The band gap across films that contain indium and the search for a target value

The question: which of 9 films that contain indium has a band gap of 1.286 eV, within 0.050 eV? The band gap is calculated with PBEsol in GPAW 26.7.0, one candidate at a time. Previous calculations already give one property for each candidate. That property is the mean nearest-neighbour distance. The table shows it.

| candidate | crystal structure | film | mean nearest-neighbour distance (Å) |
|---|---|---|---|
| AgInTe2(11-20) | R-3m | 4.2 Å | 2.616 |
| GaInBi2(001) | P-4m2 | 9.6 Å | 2.972 |
| In2Ag(0001) | – | 7 Å, In at the surface | 2.852 |
| In2O3(0001) | R-3c | 12.1 Å | 2.086 |
| In2BiP(11-20) | R3m | 4.4 Å | 2.592 |
| AlIn2P3(010) | Imm2 | 12.2 Å | 2.423 |
| Ga5InAs6(010) | Cm | 12.2 Å | 2.465 |
| GaInAs2(010) | Cm | 6.2 Å | 2.506 |
| InAs(110) | – | 11 Å, As at the surface | 2.619 |

Earlier results on films that contain indium help here. Where the mean nearest-neighbour distance is larger, the band gap is mostly smaller. The next candidate is chosen on this basis.

1. We start with GaInBi2(001). The result is 0.000 eV.
2. The result is too low. Ga5InAs6(010) has a smaller mean nearest-neighbour distance, namely 2.465 Å. It comes out at 0.805 eV.
3. Drawing a straight line through the last two results gives about 2.162 Å for the mean nearest-neighbour distance. Of those left, In2O3(0001) (2.086 Å) is nearest: 1.299 eV.

The target was 1.286 eV. This crystal meets it, so the search stops here.